We searched among 9 crystals that contain lead for one with a formation energy of -2.11 eV/atom, within 0.09 eV/atom, calculating the formation energy with LDA in GPAW for one candidate at a time. The table below gives the known mean atomic mass for every candidate.

```
candidate   structure  mean atomic mass (u)
HfPbBi2O6          R3                    90
SrCaPb2O6        Imm2                    64
CdSnPbCl6        P312                    72
ZrHfPb2S6      Pmc2_1                    88
Ge7Pb            Pmm2                    89
RhPb        CsCl type                   155
SiGe2Pb            P2                    95
BaZr2PbO6        Cmmm                    62
Sn2Pb2SeS3       Fmm2                   103
```

Among crystals that contain lead, earlier results indicate that a higher mean atomic mass is mostly accompanied by a higher formation energy. This relation was used to select the next candidate.

The search started with Sn2Pb2SeS3, whose formation energy comes out as -0.54 eV/atom. The value exceeds the target, and we therefore selected SrCaPb2O6, whose mean atomic mass of 64 u is lower. Its calculation gives -2.05 eV/atom. The crystal thus meets the target of -2.11 eV/atom within the tolerance and is the one the search was aimed at.